The mean nearest-neighbour distance of CdPbTeSe (R3m) as a function of strain along [0001] under uniaxial stress

Using PET-OMat-S in UPET 0.3.1, we search for the strain along [0001] under uniaxial stress that gives CdPbTeSe (R3m) a mean nearest-neighbour distance of 3.0110 Å, within a tolerance of 0.0006 Å. Only the settings -1.6, -0.8, 0, +0.8 and +1.6 % can actually be computed here.

A first run at -0.8 % comes out at 3.0044 Å. So far the result is too low. We know that stretching a crystal usually moves its atoms apart. That points us to 0 %, and this run gives 3.0072 Å.

A straight line through the last two runs reaches the target at about +1.09 %. The nearest available setting is +0.8 %, and it gives 3.0092 Å. The last two runs, joined by a straight line, point to roughly +1.52 %. We take +1.6 %, the nearest option, which gives 3.0122 Å. So the search ends without a match. Between +0.8 % and +1.6 % the result crosses 3.0110 Å, yet both results miss the tolerance. We report +1.6 %, which gives 3.0122 Å, as the closest. A linear estimate puts the target at about +1.28 %.